**Search among films with (11-20) faces for a given ionisation energy**

Among 11 films with (11-20) faces, we look for one with an ionisation energy of 6.263 eV, to within 0.050 eV. Candidates are calculated one after another with r2SCAN in the unnamed code. Previous calculations provide the band gap of all candidates. They are collected in the following table.

| candidate | crystal structure | film | band gap (eV) |
|---|---|---|---|
| Al2PN(11-20) | P3m1 | 10.5 Å | 1.393 |
| Mg2CdHgTe4(11-20) | P3m1 | 9.2 Å | 1.985 |
| Al3As2P(11-20) | P3m1 | 6.0 Å | 0.645 |
| GaAgBrN(11-20) | R3m | 6.6 Å | 1.119 |
| ZnCdO2(11-20) | P3m1 | 13.5 Å | 0.864 |
| Al4GaSb5(11-20) | R3m | 4.3 Å | 1.649 |
| CsIBr2(11-20) | R-3m | 9.6 Å | 1.988 |
| VTl2CS(11-20) | P-6m2 | 3.5 Å | 0.689 |
| GaSb(11-20) | wurtzite | 10.7 Å | 1.106 |
| GaIn2As3(11-20) | P3m1 | 8.5 Å | 1.281 |
| Zn2Cd2HgS5(11-20) | R3m | 6.0 Å | 2.241 |

Earlier results for films with (11-20) faces show that those with a larger band gap mostly have a higher ionisation energy. This guides the choice of the next candidate.

The search begins with GaAgBrN(11-20), which gives 5.892 eV.

The value is below the target. The next candidate, GaIn2As3(11-20), has a larger band gap of 1.281 eV and yields 5.175 eV.

The result for GaIn2As3(11-20) moved away from the target, against the rule of thumb. The band gap is therefore not all that counts. The search continues. Since the value is below the target, we move to a larger band gap and take Zn2Cd2HgS5(11-20), whose band gap is 2.241 eV. The result is 6.241 eV.

The result is within the tolerance, so this is the crystal that was looked for.